## Density of La (P6_3/mmc) as a function of biaxial strain in the (0001) plane

The objective is a density of 6.71 g/cm³ for La (P6_3/mmc), to within 0.01 g/cm³, by adjusting the biaxial strain in the (0001) plane. Each run is a PBEsol calculation in the unnamed plane-wave code. Only the following settings can be evaluated: -1, -0.5, 0, +0.5 and +1 %.

At 0 %, the initial run gives 6.77 g/cm³. With the result too high, the next setting is chosen on the side indicated by physics: stretching a crystal usually lowers its density. The run at +0.5 % returns 6.71 g/cm³. The result is close enough to the target, and the search stops after two runs.